The question considered here is at which biaxial strain in the (100) plane the mean nearest-neighbour distance of TaW2N3 (Amm2) reaches 2.180 Å, to within 0.002 Å. It is answered by calculations with PBEsol in VASP. Calculations can be performed only at the following settings: -1.5, 0, +1.5 and +3 %.

The search begins at +3 %, where the value obtained is 2.212 Å. At this stage the result is too high. It is known that stretching a crystal usually moves its atoms apart, and the search therefore moves to +1.5 %, where the value is 2.201 Å. A straight line through the last two runs reaches the target at about -1.4 %. The nearest available setting is -1.5 %, which gives 2.180 Å. The deviation from the target is within the tolerance, and the search ends here.

The table below records each run in the sequence in which it was performed.

\begin{tabular}{lr}
\hline
strain (\%) & mean nearest-neighbour distance (Å) \\
\hline
3 & 2.212 \\
1.5 & 2.201 \\
-1.5 & 2.180 \\
\hline
\end{tabular}